We search 10 crystals of space group Cmmm for a formation energy of -2.7381 eV/atom, allowing 0.0900 eV/atom. One candidate at a time is calculated with revPBE in SIESTA.

The following table gives the known mean atomic mass for every candidate.

```
candidate,mean atomic mass (u)
TiSi,38.0
TaIrO4,72.9
HfSiO4,45.1
Ti2SnPb3O9,65.3
WMo,139.9
TiTaO4,48.8
ZrSiO4,30.6
Zr2InNiAu,110.6
VWO4,49.8
TiSiO4,23.3
```

For crystals of space group Cmmm, earlier results link mean atomic mass and formation energy: where the mean atomic mass is higher, the formation energy is mostly higher. This trend guides the choice.

For the first candidate, WMo, the result is -0.0081 eV/atom.

Too high, so we move to a lower mean atomic mass. For HfSiO4, with 45.1 u, the result is -2.7124 eV/atom.

That meets the tolerance. The search ends here after two runs.